For Al2GaB2As5 (Imm2), the task is to find the strain along [100] under uniaxial stress at which the density comes to 4.601 g/cm³, give or take 0.004 g/cm³. The runs were done with PBEsol in the unnamed plane-wave code. Keep in mind that we can only run the calculations at -3, -2, -1 and 0 %, so the answer has to be one of those settings.

Starting at −1 %, the value is 4.627 g/cm³. The current result is too high, and stretching a crystal usually lowers its density. Putting those two together, the next setting to try was 0 %. It gave 4.599 g/cm³.

That is close enough to 4.601 g/cm³, so no further runs were needed. An interpolation between the runs puts exactly 4.601 g/cm³ at about −0.07 %.